**A target minimum optical phonon frequency among crystals that contain arsenic**

This search looks for a minimum optical phonon frequency of 145 cm⁻¹, within 4 cm⁻¹, among 15 crystals that contain arsenic. Each candidate is calculated in turn with PBEsol in the unnamed code.

Known values of the bulk modulus, from earlier calculations, are listed for each candidate in the table.

```
candidate,structure,bulk modulus (GPa)
Ga5AsP4,R3m,81.6
GaIn3Sb3As,Pmm2,47.5
Al3BAsP3,Pmm2,94.2
B3SbAsP,Cm,135.2
CuGeAsTe,R3m,64.4
Al5InAs6,Pmm2,69.3
In5AsP3N,R3m,69.1
Ga5AsP3N,R3m,87.9
Sc5As4Se,I4/m,92.9
AlGaIn2AsP3,Cm,72.2
NbAsO4,P-1,42.8
Nb2AsP,P-6m2,186.2
Al2InAs2P,I-4m2,70.9
Al4As3P,Amm2,75.7
GaIn5As6,P31m,57.3
```

Previous results on crystals that contain arsenic indicate that the minimum optical phonon frequency is mostly higher where the bulk modulus is higher. The search relies on this trend. Our first candidate, CuGeAsTe, yields 45 cm⁻¹. The result undershoots. A higher bulk modulus should help, so we take Al3BAsP3 (94.2 GPa). It returns 79 cm⁻¹. Fitting a straight line to the last two results gives a bulk modulus of about 152.0 GPa. Of the candidates left, B3SbAsP lies closest with 135.2 GPa. The calculation returns 146 cm⁻¹. With this result inside the tolerance, the search identifies this crystal and stops.